Our target is a density of 11.355 g/cm³ for TaMo2N3 (P-3m1), with a tolerance of 0.010 g/cm³. The setting we vary is the pressure, and each run uses r2SCAN in VASP 6.6.1. The available settings are 0, 3, 6 and 9 GPa. Calculations at any other setting cannot be requested.

At 3 GPa, the first calculation gives 11.164 g/cm³. The current value is too low. Since pressure raises the density, the next setting has to lie on the side that corrects this, which is 6 GPa. It gives 11.258 g/cm³. A straight line through the last two runs reaches the target at about 9.1 GPa. The nearest setting available is 9 GPa, which gives 11.351 g/cm³. This meets the target within the tolerance, and the search is complete after three runs.